Finding the biaxial strain in the (001) plane that sets the volume per atom of RbW2O6 (Fm-3m)

At which biaxial strain in the (001) plane does the volume per atom of RbW2O6 (Fm-3m) reach 14.387 Å³, within 0.070 Å³? We answer this with SevenNet-l3i5 calculations in SevenNet 0.13.0. The search is limited to -3, -1.5, 0, +1.5 and +3 %. Runs at other settings are not possible.

The first run, at 0 %, gives 13.770 Å³. So far the result is too low. We know that stretching a crystal usually gives it more volume. This points to +1.5 %, which gives 14.095 Å³. A straight line through the last two runs reaches the target near +2.8 %. The closest available setting is +3 %, which gives 14.420 Å³. The value is close enough. The search ends after three runs.

Below is the full list of runs, in the order they were made.

```
strain (%)  volume per atom (Å³)
0                         13.770
1.5                       14.095
3                         14.420
```